The question is at which pressure the band gap of CuBiAsCl (R3m) reaches 0.46 eV, within 0.01 eV. Calculations with PBE+D3(BJ) in GPAW answer it. Calculations are available only at 0, 1, 2, 3 and 4 GPa, so the answer must be chosen from these settings.

The search begins at 0 GPa with a value of 0.63 eV. The opening run, at the outermost setting, returned a value that is too high. The remaining candidates all lie on one side of it, so 2 GPa follows, with a result of 0.53 eV.

A linear estimate from the last two results puts the target at about 3.4 GPa, so the run is made at 3 GPa, the closest setting available, and gives 0.49 eV. A linear estimate places the target at about 3.7 GPa. At 4 GPa, the nearest available setting, the result is 0.45 eV. This meets the target of 0.46 eV within the tolerance, and no further runs are needed.